Among 10 crystals of the NiAs type, the search looks for a maximum atomic spin moment of 1.01 μB, within 0.10 μB. Each candidate receives its own calculation with LDA in CP2K 2026.2.

Earlier calculations provide the mean nearest-neighbour distance of every candidate. The table shows these values.

| candidate | mean nearest-neighbour distance (Å) |
|---|---|
| MnSe | 2.59 |
| FeSb | 2.53 |
| CrAs | 2.46 |
| CrSb | 2.68 |
| FeAs | 2.38 |
| FeSe | 2.46 |
| FeTe | 2.57 |
| CrTe | 2.76 |
| MnAs | 2.45 |
| MnTe | 2.78 |

The search relies on a trend from earlier results for crystals of the NiAs type: where the mean nearest-neighbour distance is larger, the maximum atomic spin moment is mostly larger as well.

MnTe comes first and gives 4.18 μB.

That is too high, so the next candidate has a smaller mean nearest-neighbour distance: FeAs, with a mean nearest-neighbour distance of 2.38 Å. It gives 1.05 μB.

The search ends here, after two runs, with this crystal as the answer.